We want the density of Co4Ni3Cu5 (Pmm2) to come to 12.47 g/cm³, within 0.20 g/cm³, by changing the share of Ni replaced by Pt. Calculations with PET-OMat-S in UPET 0.3.1 show when it does. The choice is limited to 0, 33.3, 66.7 and 100 %, the only settings at which runs can be made.

The first run, at 0 %, gives 9.00 g/cm³. The first result, taken at an end of the range, was too low. That leaves settings on one side only, so we go on with 66.7 %, which yields 11.37 g/cm³.

A straight line through the last two runs reaches the target at about 98 %. The nearest available setting is 100 %, which gives 12.38 g/cm³. This meets the target within the tolerance, and the search ends.